# Finding the pressure that gives TaNbVN3 (P3m1) a chosen lattice parameter c

For TaNbVN3 (P3m1), the aim is a lattice parameter c of 7.4117 Å, within 0.0040 Å. The pressure is varied, and each setting is calculated with PBEsol in VASP. No settings other than 0, 3, 6 and 12 GPa can be run.

Starting at 6 GPa, the calculation returns 7.3725 Å. So far the value is too low. The relevant fact is that pressure usually shortens the lattice parameters. Accordingly, 3 GPa is tried next. Its result is 7.3931 Å.

Fitting a straight line through the last two runs suggests about 0.3 GPa. At 0 GPa, the nearest available setting, the value is 7.4143 Å. With this value the target is reached within the tolerance. The search is complete.